A target formation energy among crystals of space group I4mm

For 10 crystals of space group I4mm, SevenNet-l3i5 calculations in SevenNet 0.13.0 determine the formation energy one crystal at a time until one matches −1.49 eV/atom within 0.10 eV/atom.

The table below shows the mean nearest-neighbour distance of each candidate, as found in earlier calculations.

<table>
<tr><th>candidate</th><th>mean nearest-neighbour distance (Å)</th></tr>
<tr><td>NbWMo</td><td>2.7757</td></tr>
<tr><td>Mg2ZrTiO6</td><td>1.9321</td></tr>
<tr><td>MoSiGe</td><td>2.6662</td></tr>
<tr><td>Nb2VCN2</td><td>2.1095</td></tr>
<tr><td>TiTaNbC3</td><td>2.2032</td></tr>
<tr><td>BaSrTiO4</td><td>2.1817</td></tr>
<tr><td>Sr3ScNbO7</td><td>2.1421</td></tr>
<tr><td>TaNb3In2Ge4Sb2</td><td>2.7568</td></tr>
<tr><td>HfTa3NbC5</td><td>2.2335</td></tr>
<tr><td>Ca3NbAlO7</td><td>2.0276</td></tr>
</table>

In earlier results, crystals of space group I4mm whose mean nearest-neighbour distance is larger mostly show a formation energy that is higher. The choice of candidates relies on this.

For BaSrTiO4, the first candidate, the calculation yields −3.00 eV/atom.

Since the value is too low, we move to a larger mean nearest-neighbour distance and calculate MoSiGe (2.6662 Å), which yields −0.30 eV/atom.

Too high, so we choose HfTa3NbC5, whose mean nearest-neighbour distance is smaller at 2.2335 Å. Its result is −0.70 eV/atom.

To bring the value down, the next candidate is TiTaNbC3, with a smaller mean nearest-neighbour distance of 2.2032 Å. It gives −0.72 eV/atom.

The search ends without a match. The results so far and the rule that guides the search indicate that the wanted crystal should have a mean nearest-neighbour distance between 2.1817 Å and 2.2032 Å, but no untried candidate falls in that range. The closest result is that of TiTaNbC3, at −0.72 eV/atom.